Using RPBE in SIESTA, candidates among 11 films with (11-20) faces are calculated one by one until one has an electron affinity within 0.1 eV of 2.8 eV. All structures come from an earlier relaxation with PBEsol, a different method.

Known band gaps of the candidates, from earlier calculations, are listed below.

| candidate | crystal structure | film | band gap (eV) |
|---|---|---|---|
| ZnHgSeS(11-20) | P3m1 | 6.1 Å | 2.0 |
| Mg5TeS4(11-20) | R-3m | 7.5 Å | 1.2 |
| Li2AlAuAs2(11-20) | R3m | 8.5 Å | 0.7 |
| GaInN2(11-20) | P3m1 | 10.1 Å | 0.9 |
| Si3Sn(11-20) | R3m | 4.0 Å, H-capped | 2.2 |
| TaCuO3(11-20) | R-3c | 10.3 Å | 1.3 |
| ZnSnN2(11-20) | P3m1 | 3.4 Å | 1.1 |
| Ga4InSb5(11-20) | R3m | 4.4 Å | 1.1 |
| GaInAs2(11-20) | R3m | 6.2 Å | 0.4 |
| MgZn3S4(11-20) | P3m1 | 5.7 Å | 3.4 |
| LiGaTe2(11-20) | R3m | 6.5 Å | 1.1 |

To choose the next candidate, use the trend seen earlier for films with (11-20) faces: those with a larger band gap mostly have a smaller electron affinity.

The search begins with GaInN2(11-20), which gives 4.2 eV.

The result lies above the target, so MgZn3S4(11-20), whose band gap is larger at 3.4 eV, is tried. It gives 2.7 eV.

Match found. The search is complete after two runs.